## Mo2SiGe3 (Pm): density against biaxial strain in the (001) plane

This search varies the biaxial strain in the (001) plane for Mo2SiGe3 (Pm). The target is a density of 7.676 g/cm³, give or take 0.020 g/cm³. The calculations use r2SCAN in VASP. The runs are limited to 0, +1, +2 and +3 %.

We start at +3 %. The result is 7.567 g/cm³.
The value so far is too low. We know that stretching a crystal usually lowers its density. This points to +1 % as the next setting. It gives 7.799 g/cm³.
A straight line through the last two runs reaches the target at about +2.1 %. The nearest available setting is +2 %. It gives 7.682 g/cm³.
This is within the tolerance of the target, 7.676 g/cm³. The search ends here, after three runs.